Question: which of 9 crystals of three elements has an effective hole mass of 1.250 mₑ, within 0.040 mₑ? The effective hole mass is calculated with LAK in VASP, one candidate at a time. Structures had been relaxed with HSE06 before these calculations. From earlier calculations, the candidates have the following band gaps:

| candidate | band gap (eV) |
|---|---|
| SrAg2S2 (I4_1/amd) | 2.7 |
| Mg3Hg2Se5 (I-4m2) | 1.2 |
| SrB2C2 (I4/mcm) | 0.6 |
| Hf2CN4 (P-3m1) | 3.1 |
| MgZn2P2 (P-3m1) | 1.2 |
| Si2N2O (Cmc2_1) | 5.6 |
| ZnGeSb2 (I-42d) | 0.3 |
| MgSiP2 (I-42d) | 2.0 |
| Si5SnN8 (Pm) | 4.0 |

For crystals of three elements, a larger band gap has mostly gone with a larger effective hole mass in earlier results, and the choice follows this. Mg3Hg2Se5 is calculated first and gives 0.455 mₑ. The result is below the target. A larger band gap is needed, so Hf2CN4 (3.1 eV) comes next and gives 1.285 mₑ. The search is over: this is the crystal sought. Total: two runs.